## Adjustment of biaxial strain in the (100) plane to reach a chosen volume per atom for LaGaAs (I-4m2)

The aim is to find the biaxial strain in the (100) plane that brings the volume per atom of LaGaAs (I-4m2) to 23.95 Å³ within 0.03 Å³, using PET-OMat-S calculations performed in UPET. The available runs are restricted to the settings -3, -2, -1 and 0 %.

The search starts at -3 %, where the result is 23.64 Å³. It is known that stretching a crystal usually gives it more volume. With the present value too low, the appropriate next setting is -2 %, and it gives 23.78 Å³.

From the last two runs, a linear estimate puts the target at approximately -0.8 %. The next run is therefore at -1 %, the nearest setting available, and gives 23.97 Å³. This lies within the tolerance, and the search is complete after three runs.